# Matching a target Young's modulus among crystals of space group P2_1/m that contain platinum

This search looked for a crystal among 9 crystals of space group P2_1/m that contain platinum whose Young's modulus came to 112 GPa within 6 GPa, calculating each candidate in turn with MACE-MPA-0 in MACE.

Values of the volume per atom, taken from earlier calculations, were available for all candidates and are listed below.

```
candidate      volume per atom (Å³)
CoPtSiGe                      14.22
Zr2NiPtSi2                    15.89
Pt2SiGe                       15.95
Hf2NiPtSi2                    15.56
La2AlPt4Si2Ge                 19.22
Ta2NiPtSi2                    14.25
Ti2NiPtSi2                    14.17
Zr2NiPt                       18.21
Nb2NiPtSi2                    14.45
```

In earlier results for crystals of space group P2_1/m that contain platinum, those with a larger volume per atom had mostly shown a lower Young's modulus. The candidates were selected on this basis.

The first candidate was Ti2NiPtSi2, with a Young's modulus of 233 GPa. The result exceeded the target, and Zr2NiPt, whose volume per atom was 18.21 Å³, was chosen for its larger volume per atom. It gave 113 GPa. This crystal met the tolerance, and the search stopped after two runs.